# Volume per atom of TiPtGe (half-Heusler) as a function of strain along [111] under uniaxial stress

At which strain along [111] under uniaxial stress does the volume per atom of TiPtGe (half-Heusler) reach 17.20 Å³, within 0.01 Å³? Calculations with PBEsol in VASP answer this. The settings available for runs are -1, 0, +1 and +2 %, and no others.

A run at 0 % comes first. It gives 17.28 Å³. The value so far is too high. We know that stretching a crystal usually gives it more volume. This points to -1 % as the next setting. It gives 17.20 Å³. This falls within the tolerance of the target value, 17.20 Å³. The search ends after two runs.